Target: a maximum zone-centre phonon frequency without LO shift of 166 cm⁻¹, within 30 cm⁻¹, from a pool of 10 crystals that contain antimony. Each run covers one candidate, using MACE-MPA-0 in MACE 0.3.16. Below, every candidate appears with its known mean atomic mass.

```
candidate	mean atomic mass (u)
Zr2TlSbO6 (Amm2)	60.5
GaInSbAs (P222_1)	95.3
Al3Ga2SbAs4 (R3m)	64.2
Sr8Sb4H2O (I4/mmm)	80.4
K2TaSbO6 (Fm-3m)	47.7
AlIn4SbP4 (Cm)	73.2
Ba3SbN (Pm-3m)	109.6
TiGaSb (Fdd2)	79.8
YGaIn2Sb4 (Pmm2)	109.4
AlNi2AuSb2 (R3m)	97.5
```

For crystals that contain antimony, earlier results mostly pair a higher mean atomic mass with a lower maximum zone-centre phonon frequency without LO shift. Candidates are picked with this in mind. Starting from AlIn4SbP4, the calculated maximum zone-centre phonon frequency without LO shift is 405 cm⁻¹. Above target, so we choose a higher mean atomic mass. GaInSbAs (95.3 u) gives 213 cm⁻¹. A linear estimate based on the last two results gives a mean atomic mass of about 100.7 u. Of the remaining crystals, AlNi2AuSb2 is closest at 97.5 u, and its result is 232 cm⁻¹. Contrary to the rule of thumb, AlNi2AuSb2 moved further from the target. Mean atomic mass alone does not decide the outcome, and we carry on. With the result too high, we turn to YGaIn2Sb4, which has a higher mean atomic mass (109.4 u). Result: 160 cm⁻¹. That matches the target of 166 cm⁻¹, and the search among crystals stops here.